# A computational search of crystals that contain lithium for a specified minimum direct gap

Using WC in ABINIT, we calculate the minimum direct gap of 9 crystals that contain lithium in sequence until one reaches 0.967 eV within 0.200 eV. The table lists each candidate with its known mean atomic mass.

```
candidate         mean atomic mass (u)
LiZrAlPd (F-43m)                    58
LiBr (wurtzite)                     43
LiHfAlPd (F-43m)                    80
KLiTe (P4/nmm)                      58
LiAlTe2 (P3m1)                      72
LiInTe2 (P3m1)                      94
KLiSe (P4/nmm)                      42
LiTiAlPd (F-43m)                    47
LiCl (rock salt)                    21
```

Earlier results for crystals that contain lithium show that a higher mean atomic mass mostly goes with a smaller minimum direct gap, which guides the choice of candidates.

First, LiBr is calculated, yielding 4.817 eV. To lower the result, the search moves to a higher mean atomic mass with LiInTe2 (94 u), which gives 0.906 eV. After two runs, this crystal is identified as the one sought.